## Screening crystals of space group P3m1 by minimum direct gap

Among 10 crystals of space group P3m1, one with a minimum direct gap of 2.25 eV to within 0.20 eV is sought. Each candidate in turn is calculated with HSE06 in the unnamed code. From earlier calculations, the formation energies of the candidates are as follows.

| candidate | formation energy (eV/atom) |
|---|---|
| HfCdN2 | -0.825 |
| Al2Ga4Sb3P3 | -0.304 |
| MgZrN2 | -1.389 |
| ScAgS2 | -1.433 |
| AlIn5As3P3 | -0.379 |
| MgHfN2 | -1.428 |
| HgCdTe2 | -0.436 |
| MgTiN2 | -1.297 |
| Ga6SbAs4P | -0.397 |
| Al2Ga4As3P3 | -0.530 |

Earlier results for crystals of space group P3m1 show that those with a higher formation energy mostly have a smaller minimum direct gap. This relation guides the choice among the candidates.

AlIn5As3P3 is taken first, with a result of 1.09 eV. Too low a result calls for a lower formation energy. The choice falls on HfCdN2, whose formation energy is -0.825 eV/atom, and it gives 2.20 eV. The result agrees with 2.25 eV within the tolerance, which identifies this crystal as the one sought.